### The density of crystals of space group Fm-3m and a search for a target value

The task is to find, among 14 crystals of space group Fm-3m, a crystal whose density is 4.1 g/cm³ to within 0.2 g/cm³. I run SevenNet-l3i5 calculations in SevenNet for one candidate after another. The table below gives the mean atomic mass of each candidate, which is known in advance.

| candidate | mean atomic mass (u) |
|---|---|
| MnFePd6 | 94 |
| NiWPb2O6 | 75 |
| Ba2ScZrO6 | 51 |
| HfMnF6 | 43 |
| Li3Sb | 36 |
| Sc6In2O | 57 |
| NbMo3 | 95 |
| BaBiO3 | 79 |
| Sr2PrSbO6 | 53 |
| Cs2TlBiI6 | 144 |
| BaSrRu2O6 | 52 |
| Sr2ZnReO6 | 52 |
| KNa2ScF6 | 24 |
| LaScAl2O6 | 33 |

Within crystals of space group Fm-3m, the earlier data show that a higher mean atomic mass usually means a higher density. This guides which crystal I look at next.

I start with KNa2ScF6, whose density comes out as 2.2 g/cm³.

Too low, so the next candidate should have a higher mean atomic mass. I pick Ba2ScZrO6, with 51 u, which gives 5.5 g/cm³.

A straight line through the last two results puts the target at a mean atomic mass of about 40 u. Of the crystals left, HfMnF6 comes nearest, with 43 u, and it gives 4.1 g/cm³.

This candidate is the one I wanted, found after three runs.